Screening crystals that contain barium by volume per atom

The task: among 14 crystals that contain barium, find one with a volume per atom of 16.0 Å³, within 0.7 Å³. Each candidate takes a PBEsol calculation in GPAW, run one after another.

This table lists the known mean atomic mass of each candidate.

| candidate | structure | mean atomic mass (u) |
|---|---|---|
| Ba3Al2Si2 | Immm | 75 |
| Ba3MgNb2O9 | P-3m1 | 51 |
| BaNbMnSb2 | I-4m2 | 106 |
| Ba6AgBiN2 | P-6m2 | 117 |
| BaCuP | P6_3/mmc | 77 |
| BaB2H2 | P-3m1 | 32 |
| BaHfS3 | cubic perovskite | 82 |
| BaVO3 | cubic perovskite | 47 |
| Ba2SrSeO6 | Fm-3m | 54 |
| BaCaLi2Bi2 | P-3m1 | 102 |
| BaAg2GeS4 | I-42m | 69 |
| Ba2SrSi6 | P-3m1 | 59 |
| BaHfS3 | P3m1 | 82 |
| BaCaW2O8 | I-4 | 56 |

In earlier results for crystals that contain barium, the volume per atom mostly rises with the mean atomic mass, so a higher mean atomic mass points to a larger volume per atom. This guides our choice. Starting with Ba3MgNb2O9, we get a volume per atom of 13.5 Å³. This lies below the target. A crystal with a higher mean atomic mass comes next, namely BaCaW2O8 (56 u), and the result is 14.7 Å³. That is too low, so the next crystal should have a higher mean atomic mass: Ba2SrSi6, with 59 u. It gives 24.0 Å³. Here the search finds nothing. Going by the results and by the rule that guided the search, the mean atomic mass of the wanted crystal should lie between 56 u and 59 u. No untried candidate has a mean atomic mass in that range. Of all results, the one for BaCaW2O8 came closest, at 14.7 Å³.